### Screening crystals that contain gallium for a specified formation energy

For 9 crystals that contain gallium, the aim was to find one with a formation energy of 0.184 eV/atom, within 0.030 eV/atom. The formation energy was obtained one candidate at a time, with PBEsol in Quantum ESPRESSO 7.5.

From earlier calculations, the following values of volume per atom are available for the candidates:

| candidate | volume per atom (Å³) |
|---|---|
| AlGaInAs3 (Cm) | 24.454 |
| AlGaPt10P2 (Pmmm) | 14.788 |
| ZnAlGaO4 (Imma) | 9.930 |
| AlGaBi2Sb4 (I-42m) | 35.206 |
| Ga2In2SbAs2P (Pm) | 26.102 |
| VGaC2 (P6_3mc) | 11.747 |
| GaIn4SbAs4 (I-4m2) | 28.238 |
| Ga3InP4 (P-43m) | 21.371 |
| GaInBiSb (R3m) | 33.170 |

In the search, use was made of earlier results for crystals that contain gallium, which show that a higher formation energy is mostly found together with a larger volume per atom.

The first calculation was done for GaInBiSb and gave a formation energy of 0.014 eV/atom.

To bring the result up, AlGaBi2Sb4 was taken next, as its volume per atom of 35.206 Å³ is larger. It gave 0.166 eV/atom.

This crystal is therefore the one that was looked for, and the search was ended there.